## Adjusting biaxial strain in the (0001) plane to set the mean nearest-neighbour distance of Ni3Pd3Si2Ge (P-6)

The aim is to find the biaxial strain in the (0001) plane at which the mean nearest-neighbour distance of Ni3Pd3Si2Ge (P-6) equals 2.4068 Å to within 0.0006 Å. Calculations were performed with PBE in GPAW. Calculations are available only at 0, +0.5, +1 and +1.5 %.

The first run, at 0 %, gives 2.3993 Å.

The value obtained so far is too low, and stretching a crystal usually moves its atoms apart. The search therefore moved to +0.5 %, where the result is 2.4027 Å.

Drawing a straight line through the last two points places the target at about +1.10 %. The run at +1 %, the nearest available setting, gives 2.4066 Å.

This meets the target within the tolerance, so the search terminates.